The aim is to find the strain along [0001] under uniaxial stress at which Al2Ga3As4P (R3m) has a uniaxial stress of 1.104 GPa to within 0.300 GPa. Each run is a MACE-MPA-0+D3(BJ) calculation in MACE 0.3.16. The accessible settings are limited to -2, -1, +1 and +2 %.

The search begins at −2 %, with a result of −2.510 GPa. The value so far is too low. Since more stretching needs more tensile stress, the next run uses +1 %, which gives 1.256 GPa. This is within the tolerance, so the search ends after two runs.